**Searching crystals of space group I4mm for a wanted formation energy**

The task is to find, among 10 crystals of space group I4mm, a crystal whose formation energy is -2.588 eV/atom within 0.100 eV/atom. The calculations use PBEsol in VASP. They are done one candidate at a time.

Previous calculations already give one property for each candidate. That property is the mean nearest-neighbour distance. The table shows it.

```
candidate    mean nearest-neighbour distance (Å)
Cs2TeBr5Cl                                2.9192
ScVHg                                     2.8705
Ti3W2MoSi3                                2.6394
SrLi2TaNbO7                               2.0278
Ba4TiSn3S12                               2.5412
Mg2SnSe2S                                 2.6440
ZrHfPb2O6                                 2.1300
Sr3TiSnO7                                 2.1195
CoCu3Ag                                   2.5128
BaFe2BiP                                  2.4774
```

Earlier results on crystals of space group I4mm help here. Where the mean nearest-neighbour distance is larger, the formation energy is mostly higher. The next candidate is chosen on this basis.

The search begins with Sr3TiSnO7, which gives -2.816 eV/atom. The last result is too low. So the next candidate has a larger mean nearest-neighbour distance: ZrHfPb2O6, at 2.1300 Å. It gives -2.608 eV/atom. This is the crystal we wanted. No further candidates are needed.